The aim here is to find, among 11 crystals that contain indium, one with an elastic constant C44 of 85.05 GPa to within 3.00 GPa. Each candidate is calculated in turn using PBE in the unnamed plane-wave code. For reference, the following table lists the volume per atom of each candidate, taken from earlier calculations.

| candidate | volume per atom (Å³) |
|---|---|
| InAg3 (Cu3Au type) | 19.0 |
| ZnIn2Ag (Heusler) | 22.0 |
| InAlN2 (R-3m) | 10.7 |
| Al2InCuO4 (P-6m2) | 11.2 |
| Ga2InAs2N (P3m1) | 21.3 |
| Al3InO6 (R-3) | 9.8 |
| In2PN (P3m1) | 21.0 |
| AlInBiAs (R3m) | 31.3 |
| Zr3InN4 (Pm-3m) | 12.5 |
| CsInWMoO8 (P3m1) | 21.6 |
| ZnInTlO4 (R3m) | 14.2 |

The choice is guided by earlier results for crystals that contain indium: those whose volume per atom is larger mostly have an elastic constant C44 that is lower.

Our first calculation, for InAlN2, yields 110.65 GPa. The last result is too high, which points to a crystal with a larger volume per atom. For ZnInTlO4, with 14.2 Å³, we get 39.35 GPa. From a linear estimate based on the last two results, the target lies at a volume per atom of about 12.0 Å³. Among those left, Zr3InN4 is nearest (12.5 Å³) and gives 84.74 GPa. This is the crystal we were looking for, so the search stops here.